We search 8 crystals of space group P4/mmm that contain molybdenum for one with a density of 9.9 g/cm³ within 0.2 g/cm³, calculating the density with PBEsol in the unnamed plane-wave code for one candidate at a time. Each candidate's mean atomic mass, known in advance, appears in the table below.

| candidate | mean atomic mass (u) |
|---|---|
| CuMo | 79.75 |
| NbAlMo2 | 77.95 |
| Ti2RuMo | 73.19 |
| CoNi2PtMo4 | 94.40 |
| Ti3Ni2Mo | 59.49 |
| Nb2RuMo | 95.71 |
| Rh2WMo | 121.40 |
| TiAlMo2 | 66.69 |

In earlier results for crystals of space group P4/mmm that contain molybdenum, the density is mostly higher where the mean atomic mass is higher. This guides which candidate we examine next. The search begins with TiAlMo2, which yields 7.2 g/cm³. The value falls short of the target, and we choose CoNi2PtMo4, whose mean atomic mass is higher at 94.40 u. It gives 11.8 g/cm³. A linear estimate from the last two points suggests a mean atomic mass near 82.95 u. The closest remaining candidate is CuMo, at 79.75 u, giving 9.9 g/cm³. This crystal is the one sought, and the search ends.